Among 9 crystals of space group P-3m1, the aim is to find one with a density of states at the Fermi level of 0.14 states/eV per atom, within 0.01 states/eV per atom, calculating one candidate at a time with PBEsol in Quantum ESPRESSO 7.5.

Values of the volume per atom, known from earlier calculations, are collected below for all candidates.

\begin{tabular}{lr}
\hline
candidate & volume per atom (Å³) \\
\hline
Ti4Al2CO & 13.15 \\
Ca2TiNbSe6 & 23.34 \\
Ti4Al2CN & 13.24 \\
Hf4Al2CO & 15.74 \\
Sr2TiNbSe6 & 23.96 \\
Ba2TiNbSe6 & 25.04 \\
Zr4Al2CO & 16.39 \\
YAl2Si2 & 19.59 \\
Al2Mo4CO & 12.79 \\
\hline
\end{tabular}

Within crystals of space group P-3m1, earlier results show that the density of states at the Fermi level is mostly lower where the volume per atom is larger. This tendency guides the selection.

The first candidate is Ca2TiNbSe6, with a density of states at the Fermi level of 0.19 states/eV per atom. Since the value is too high, a crystal with a larger volume per atom is chosen next. This is Ba2TiNbSe6, with 25.04 Å³, and it gives 0.14 states/eV per atom. With this result inside the tolerance, the search among crystals ends after two runs.